My aim is a crystal among 12 crystals of space group P-4m2 that contain molybdenum with a Debye temperature of 493 K, give or take 6 K. I run PBEsol calculations in the unnamed code for one candidate after another.

For every candidate I already have the mean atomic mass, given in this table.

| candidate | mean atomic mass (u) |
|---|---|
| TaIr2Mo5 | 131 |
| RhIrMo6 | 109 |
| Pt2WMo5 | 132 |
| NbIr2Mo5 | 120 |
| VAl2Mo5 | 73 |
| TaPt2Mo5 | 131 |
| NbPt2Mo5 | 120 |
| TiIr2Mo5 | 114 |
| Al2RuMo5 | 79 |
| Al2WMo5 | 90 |
| TiPt2Mo5 | 115 |
| Al2W5Mo | 134 |

I used a trend from earlier results for crystals of space group P-4m2 that contain molybdenum. Those with a higher mean atomic mass mostly have a lower Debye temperature.

The first candidate is RhIrMo6, with a Debye temperature of 414 K.

Since the result is too low, I moved to Al2RuMo5, whose mean atomic mass is lower at 79 u. The result is 506 K.

From a linear estimate over the last two runs, the mean atomic mass should be about 83 u. The closest remaining candidate is Al2WMo5 at 90 u, which gives 494 K.

I therefore ended the search here, since this is the crystal I set out to find.